Calculations with GFN1-xTB in tblite are used to determine the shear strain between [0001] and [1-100] at which SiC (R3m) has a minimum direct gap of 2.811 eV, to within 0.004 eV. The crystal structures entering these calculations had been relaxed with PBEsol in a prior step. Calculations are available only at the following settings: 0, +1.12, +2.25 and +3.38 %.

At +2.25 %, the initial run returns 2.784 eV. The value is too low, but with only one point the direction is unclear. A run at +3.38 % gives 2.754 eV. From a linear estimate based on the last two runs, the target should lie near +1.2 %. A run at the nearest available setting, +1.12 %, gives 2.810 eV. The value falls within the tolerance, and the search stops here, having used three runs.